# Al (fcc): steering its volume per atom with the pressure

Calculations with rSCAN in GPAW are used to find the pressure at which the volume per atom of Al (fcc) comes to 15.5 Å³, within 0.1 Å³. The available runs cover 0, 3, 6 and 12 GPa and nothing in between.

Starting from 0 GPa, the calculation gives 16.0 Å³.

It is known that pressure lowers the volume per atom. With the current value too high, the search moves to 3 GPa and obtains 15.5 Å³. The value meets the target of 15.5 Å³ within the tolerance. The search is complete after two runs.